For Al4SbAs3 (Cm), the share of As replaced by P that gives a lattice parameter c of 7.030 Å, within 0.010 Å, is sought here with PBE in VASP. Calculations can be carried out only at the following settings: 0, 33.3, 66.7 and 100 %.

The first run, at 100 %, gives 6.960 Å.

With the first run at the end of the available range and its result too low, all remaining candidates lie on one side. 66.7 % is tried next and gives 7.032 Å.

This meets the target of 7.030 Å within the tolerance, and no further runs are needed after two runs.

For exactly 7.030 Å, interpolation between runs gives about 67.6 %.